Finding the biaxial strain in the (010) plane that gives a target strain normal to the plane for Co2NiRuSi8 (C2/m)

Target: strain normal to the plane of Co2NiRuSi8 (C2/m) equal to 1.000 % within 0.100 %, varying biaxial strain in the (010) plane. Method PBE, code VASP. The setting can only take the values -1, -0.5, +0.5 and +1 %.

A first run at +0.5 % yields −0.542 %.

The last value is too low, and a crystal that is stretched in a plane usually gets thinner across it. The next setting is therefore −0.5 %, with a result of 0.535 %.

From a linear estimate the target lies at about −0.93 %, so next is −1 %, the closest available. It gives 1.054 %.

This meets the target within the tolerance. Total: three runs.